We want the biaxial strain in the (0001) plane at which Al3GaO6 (R3) has a mean nearest-neighbour distance of 1.9127 Å, give or take 0.0010 Å. I used CHGNet 0.3.0 in the chgnet package to find it. The runs are limited to 0, +0.8, +1.6 and +2.4 %.

Starting at 0 %, I got 1.8845 Å.

The current value is too low. The relevant fact here is that stretching a crystal usually moves its atoms apart. Following it, the next setting is +1.6 %. That run gives 1.9024 Å.

A linear estimate through the last two runs points to about +2.52 %. +2.4 % is the nearest setting available, and it gives 1.9122 Å.

This one is within the tolerance. The search is finished.